Calculations with r2SCAN in VASP 6.6.1 are used to find the biaxial strain in the (001) plane that brings the mean nearest-neighbour distance of Ti2SiGeO8 (Imm2) to 1.823 Å, within 0.001 Å. Calculations can be done at -3, -2, -1 and 0 % and at no other setting.

A first calculation at 0 % yields 1.838 Å.

It is known that stretching a crystal usually moves its atoms apart. With the current value too high, the search continues at −2 %, which yields 1.822 Å. The result lies close enough to 1.823 Å, so the search stops after two runs.